Using PBEsol in VASP, I search for the biaxial strain in the (100) plane that gives SnO2 (rutile) a volume per atom of 12.33 Å³, with a tolerance of 0.01 Å³. The available settings are -0.75, 0, +0.75 and +1.5 %. I cannot run the calculation at any other value.

At 0 %, the first calculation yields 12.21 Å³.

The value so far is too low. Since stretching a crystal usually gives it more volume, I moved to +1.5 %, which gave 12.33 Å³.

That is within the tolerance, so the search stops here.